The task is to find the share of Pd replaced by Ru at which the density of Pd (fcc) reaches 12.281 g/cm³, within 0.020 g/cm³. We answer it with PBEsol calculations in VASP. Here the available settings are 0, 25, 50 and 75 %, and results exist for no others.

A first calculation at 50 % yields 12.402 g/cm³.

Since the result is too high and a single point gives no direction, a second run at 25 % is needed. It yields 12.284 g/cm³. With this result inside the tolerance, the search is finished.